Finding the biaxial strain in the (0001) plane at which Cd5Te4Se (R3m) reaches a target density

This section determines which biaxial strain in the (0001) plane brings the density of Cd5Te4Se (R3m) to 5.78 g/cm³ within 0.01 g/cm³, using bond-order in LAMMPS. Calculations are available only at -1.6, -0.8, 0, +0.8 and +1.6 %.

The initial run is made at 0 % and gives 5.85 g/cm³. It is known that stretching a crystal usually lowers its density. Given a result that is too high, the search continued with +1.6 %, which gave 5.74 g/cm³. A linear estimate from the last two runs places the target near +1.02 %. The closest setting that can be used is +0.8 %, and it yields 5.80 g/cm³. No available setting meets the tolerance. The results for +0.8 % and +1.6 %, which are neighbours, bracket the target of 5.78 g/cm³ without reaching it. Of the two, +0.8 % comes closest at 5.80 g/cm³. Linear interpolation places the target at about +1.07 %.